The question is simple: for which share of In replaced by Al does the mean nearest-neighbour distance of GaInP2 (Cm) come to 2.3342 Å, within a margin of 0.0020 Å? Calculations with PBEsol in the unnamed plane-wave code supply the answer. The choice is limited, as the calculations can be carried out only at 0, 33.3, 66.7 and 100 %.

A first calculation at 100 % comes out at 2.2951 Å. The search began at an extreme setting, and the result came out too low. That leaves settings on one side only. Trying 66.7 % next gives 2.3069 Å. The last step went the right way but not far enough, so the next run is at 33.3 %, further on. It gives 2.3214 Å. If the last two results are joined by a straight line, the target lies at about 4 %. The nearest setting available, 0 %, gives 2.3336 Å. That lies within the tolerance, and no further runs are needed.

For reference, all the runs are gathered in the table that follows, in the order they were made.

```
share replaced (%)  mean nearest-neighbour distance (Å)
100                                              2.2951
66.7                                             2.3069
33.3                                             2.3214
0                                                2.3336
```